**Finding the pressure at which AlN (rock salt) reaches a target minimum direct gap**

Target: a minimum direct gap of 6.04 eV ± 0.03 eV for AlN (rock salt). Runs with PBEsol in the unnamed plane-wave code vary the pressure until the target is met. Runs are possible only at -2, -1, 0, 0.3, 0.7, 1.5, 3, 5, 7.5 and 10 GPa.

The first try uses 10 GPa and yields 6.14 eV. The first run uses the setting at one end of the range and gives a value that is too high. Only settings on one side remain, so 0.7 GPa comes next. It gives 5.67 eV. A linear estimate places the target at about 8.02 GPa. Since 7.5 GPa is the nearest available setting, the next run uses it and gives 6.02 eV. The result is close enough to the target of 6.04 eV. The search stops here.